The task is to find the share of Ga replaced by Al at which the band gap of GaSb (zinc blende) reaches 1.246 eV, within 0.060 eV. Calculations with PBE in CP2K answer this. Calculations are available only at 0, 50, 75 and 100 %.

The search starts at 75 %. The result is 0.395 eV. This value is too low. One run does not show which way to go. A second run is therefore made at 0 %. It gives 0.000 eV. The direction was wrong. The next setting is 100 %, on the opposite side. It yields 1.224 eV. The result matches the target of 1.246 eV within the tolerance. No further run is needed.